This search looked for a crystal among 10 crystals that contain bismuth whose longitudinal speed of sound was 3.81 km/s to within 0.10 km/s. Each candidate was calculated separately with SevenNet-0 in SevenNet. Each candidate is listed below with its mean atomic mass, which was known before the search.

| candidate | mean atomic mass (u) |
|---|---|
| ScAlInBiO6 (R3) | 49 |
| Ga6BiPO14 (R3m) | 40 |
| NaBiTe2 (R-3m) | 122 |
| Al4Bi2SbP (P3m1) | 85 |
| Ti2RuBiO6 (R3) | 50 |
| K2NbBiO6 (P4/mmm) | 48 |
| LiZr2BiO6 (R3) | 49 |
| Ni2BiSb (P-6m2) | 112 |
| GdPtBi (P4_2/mmc) | 187 |
| GaIn2BiO6 (R3) | 60 |

Among crystals that contain bismuth, a higher mean atomic mass had mostly gone with a lower longitudinal speed of sound in earlier results, and the choice was guided by this.

Starting with GdPtBi, the result was 3.20 km/s. Being too low, the value called for a crystal with a lower mean atomic mass. NaBiTe2, at 122 u, was chosen and gave 2.70 km/s. The result for NaBiTe2 did not follow the rule of thumb and moved away from the target. Mean atomic mass was evidently not all that mattered, and further candidates were calculated. Since the last result fell short of the target, GaIn2BiO6 was tried next, as its mean atomic mass of 60 u was lower. It gave 5.04 km/s. The last two results, joined by a straight line, suggested a mean atomic mass of about 93 u. The next run was therefore for Al4Bi2SbP, at 85 u, and gave 3.75 km/s. Its result lay close enough to the target of 3.81 km/s, so this was the crystal that was looked for.